## Searching crystals that contain silicon for a given cohesive energy

I wanted one of 8 crystals that contain silicon with a cohesive energy of 5.73 eV/atom, within 0.02 eV/atom. The candidates were calculated one by one with RPA@HF in VASP. Before these calculations, the structures had been relaxed with r2SCAN+D3(BJ), which is another method. These are the candidates, along with their mean atomic mass, which is already known:

\begin{tabular}{lrr}
\hline
candidate & structure & mean atomic mass (u) \\
\hline
SiO2 & CdI2 type & 20.0 \\
SiSeS & P2/m & 46.4 \\
SiSe2 & CdI2 type & 62.0 \\
Si2TeS3 & Cm & 46.7 \\
SiTeS & Ima2 & 62.6 \\
SiS2 & CdI2 type & 30.7 \\
SiS2 & P4\_2/nmc & 30.7 \\
SiS2 & Ibam & 30.7 \\
\hline
\end{tabular}

Among crystals that contain silicon, the earlier data show mean atomic mass and cohesive energy mostly moving in opposite directions: a higher mean atomic mass usually means a lower cohesive energy. The choice of candidates follows that.

SiS2 (CdI2 type) comes first, at 3.82 eV/atom.

That's below the target. Next is SiO2, whose mean atomic mass is lower at 20.0 u, and it gives 5.74 eV/atom.

SiO2 comes out at 5.74 eV/atom, which is close enough to 5.73 eV/atom. The search took two runs.